Using UPET 0.3.1 and PET-MAD-S 1.6, we sought the biaxial strain in the (001) plane at which the volume per atom of GaInSe2 (I222) comes to 26.5 Å³, with a tolerance of 0.1 Å³. We can run at -2, -1, 0, +1 and +2 % and at no other setting.

Starting at 0 %, we obtain 26.1 Å³. The current value is too low. Stretching a crystal usually gives it more volume, so +2 % is the next choice, and it gives 26.8 Å³. From a straight line through the last two runs, the estimate is +1.1 %. The run at +1 %, nearest to it, gives 26.5 Å³. That matches 26.5 Å³ within tolerance, so the search stops here, after three runs.

The full sequence of runs is given below.

| strain (%) | volume per atom (Å³) |
|---|---|
| 0 | 26.1 |
| 2 | 26.8 |
| 1 | 26.5 |